Search over biaxial strain in the (0001) plane for a target mean nearest-neighbour distance of GaN (wurtzite)

The aim is to find the biaxial strain in the (0001) plane at which GaN (wurtzite) has a mean nearest-neighbour distance of 1.9454 Å, within 0.0004 Å. Each run is a Stillinger-Weber calculation in LAMMPS. Calculations are limited to -0.75, 0, +0.75 and +1.5 %.

Starting at 0 % gives 1.9538 Å. The result so far is too high, and stretching a crystal usually moves its atoms apart. This points to −0.75 %. Result: 1.9452 Å. That meets the target of 1.9454 Å. Search complete. Between the runs, an interpolation puts exactly 1.9454 Å at about −0.733 %.